The aim is to find the biaxial strain in the (001) plane that gives ZrN (rock salt) an electron mean free path at 300 K of 6.14 nm, within 0.08 nm. This is worked out with a series of calculations using PBEsol in the unnamed plane-wave code. The choice is limited to the settings that can actually be calculated, namely 0, +1.2, +2.4 and +3.6 %.

We start at +2.4 % and get 5.11 nm. That lies below the target. To see which way to go, a second run is made at +1.2 %, and it gives 5.60 nm.

On a straight line through the last two points, the target sits at about -0.1 %. The closest setting available is 0 %, with a result of 6.10 nm. This is close enough to the target of 6.14 nm, and the search stops.

All of the runs mentioned so far are collected below, in the order they were done.

```
strain (%)  electron mean free path at 300 K (nm)
2.4                                          5.11
1.2                                          5.60
0                                            6.10
```